At which biaxial strain in the (100) plane does the minimum direct gap of MgZnSi2O6 (Cm) come to 3.783 eV, within 0.005 eV? We settle this by calculations with LDA in SIESTA 5.4.2. Calculations are available only at the following settings: 0, +0.5, +1 and +1.5 %.

The search opens with a run at 0 %, which gives 3.794 eV.
Starting at the limit of the range, the first run gave too high a value. The remaining settings all lie on one side of it. Of these, +1 % comes next. Its run gives 3.740 eV.
The runs at 0 % and +1 % fall on either side of the target. A run at +0.5 %, between the two, gives 3.768 eV.
No available setting reaches the target of 3.783 eV within the tolerance. The neighbouring settings 0 % and +0.5 % give results on either side of the target, but both fall outside it. The closest is 0 %, with 3.794 eV. A straight line between the two results would reach the target at about +0.21 %.